Using UPET at the PET-OMat-S level, we search for the biaxial strain in the (010) plane at which ErHfC4 (Pmmm) attains a mean nearest-neighbour distance of 1.918 Å, to within 0.001 Å. Runs are available exclusively at 0, +0.5, +1 and +1.5 %, and no intermediate settings were examined.

An initial run at 0 % yields 1.899 Å. The present value is too low. Because stretching a crystal usually moves its atoms apart, the appropriate next setting is +1 %, and this yields 1.911 Å. The last two runs, joined by a straight line, indicate a setting of about +1.58 %. The nearest available choice is +1.5 %, returning 1.918 Å. The target is reproduced within the tolerance, and the search terminates at this point.